The question here is at which pressure the minimum optical phonon frequency of CuAgCl2 (R3m) reaches 20 cm⁻¹, within 1 cm⁻¹. We answer it with GFN1-xTB calculations in tblite. Keep in mind that calculations can be run only at 0, 1.5, 3 and 6 GPa, so the answer has to be one of these settings.

We start at 0 GPa and obtain 41 cm⁻¹. Because the first run already sat at the end of the range and came out too high, every remaining setting lies on one side of it. We therefore continued with 1.5 GPa and obtained 37 cm⁻¹. We moved in the right direction, but not far enough. The next run is at 3 GPa, further on, and gives 32 cm⁻¹. Drawing a straight line through the last two results, we expect the target at about 6.6 GPa. The nearest setting we can use is 6 GPa, and it gives 20 cm⁻¹. Since this is within the tolerance, we stop here.